### Candidates among crystals that contain silicon with a prescribed shear modulus

Among 11 crystals that contain silicon, one with a shear modulus of 25.92 GPa, within 3.00 GPa, was searched for by calculating candidates one by one with PET-OMat-S+D3(BJ) in UPET.

Values of the mean nearest-neighbour distance from earlier calculations are available for all candidates and are collected in the table below.

| candidate | mean nearest-neighbour distance (Å) |
|---|---|
| HfPtSi (half-Heusler) | 2.615 |
| SiGeSn2 (R3m) | 2.617 |
| SrCa2MgSi2 (Pmc2_1) | 2.906 |
| Si2GeN4 (P2_1/m) | 1.748 |
| Si3Ge2SnN8 (Pm) | 1.777 |
| Ti3Si3N8 (P-6) | 1.789 |
| Si3N4 (P6_3/m) | 1.734 |
| Si3C3N8 (R3) | 1.441 |
| Si3Ge6Sn5 (R3m) | 2.522 |
| HfNiSi (half-Heusler) | 2.475 |
| CdSiN2 (R3m) | 1.837 |

The choice of the next candidate was based on earlier results for crystals that contain silicon, in which a larger mean nearest-neighbour distance mostly accompanies a lower shear modulus.

Starting with Si3C3N8, we obtain a shear modulus of 124.83 GPa. Being too high, the value calls for a larger mean nearest-neighbour distance. For SrCa2MgSi2, with 2.906 Å, the result is 26.52 GPa. This crystal is therefore the one sought, and the search ended after two runs.